Among 11 point defects in crystals that contain phosphorus, we look for one with a change in volume per atom of 1.499 %, within 0.100 %, calculating each candidate separately with GFN1-xTB in tblite.

For each candidate, the distance to the site's neighbours is already available from earlier calculations.

| candidate | crystal structure | defect | mean distance to neighbours (Å) |
|---|---|---|---|
| In3AsP2 | P3m1 | 25% Se | 2.705 |
| Ga2In3As4P | R3m | Pb-doped, cell of 30 atoms | 2.695 |
| AlGaAsP | R3m | Ge-doped, cell of 28 atoms | 2.581 |
| GaInP2 | Pmn2_1 | Pb-doped, −2.25% biaxial strain in the (001) plane, cell of 32 atoms | 2.633 |
| Al6SbAsP4 | Cm | S-doped, cell of 36 atoms | 2.422 |
| Al2GaIn2P5 | R3m | S-doped, cell of 30 atoms | 2.501 |
| Ga2AsP | R3m | 14.3% Te | 2.738 |
| Ga2InAs2P | P3m1 | Cd-doped, cell of 24 atoms | 2.643 |
| B4AsPN2 | P1 | 12.5% C | 1.552 |
| In7As6P | R3 | Zn-doped, cell of 28 atoms | 2.524 |
| Al2AsP | Cm | 16.7% Cd | 2.716 |

Among point defects in crystals that contain phosphorus, a larger distance to the site's neighbours mostly goes with a larger change in volume per atom, according to earlier results. The search uses this to choose the next candidate.

Calculating S-doped Al6SbAsP4 first gives a change in volume per atom of 0.990 %. The value falls short of the target, so the next choice is Zn-doped In7As6P, whose distance to the site's neighbours is larger at 2.524 Å. Its result is -0.842 %. Against expectation, Zn-doped In7As6P gives a value further from the target, so the distance to the site's neighbours is only part of the picture. The search continues. To bring the value up, the search moves to a larger distance to the site's neighbours. With 2.738 Å, Ga2AsP with 14.3% Te is chosen, and it gives 3.763 %. Next comes Pb-doped GaInP2, whose distance to the site's neighbours of 2.633 Å is closest to the linear estimate of 2.633 Å. Its result is 1.855 %. Since the value is too high, we turn to Ge-doped AlGaAsP, with a smaller distance to the site's neighbours of 2.581 Å. The result is 1.451 %. This is the crystal that was sought, and no further candidates need to be checked.